### Share of Al replaced by In needed to reach a target lattice parameter a in Al (fcc)

We look for the share of Al replaced by In at which the lattice parameter a of Al (fcc) equals 4.5780 Å, allowing a tolerance of 0.0400 Å. The answer comes from calculations with r2SCAN in GPAW. Keep in mind that runs exist only for 0, 25, 75 and 100 %, so the answer must be one of these settings.

The search starts at 25 %, and the value there is 4.1943 Å. The value is below the target. One run alone does not show the direction, so we try 0 % next and obtain 3.9949 Å. From the last two runs, a linear estimate places the target at roughly 73 %. The next run is at 75 %, the closest available setting, and yields 4.5662 Å. This is close enough to 4.5780 Å to stop, after three runs in total.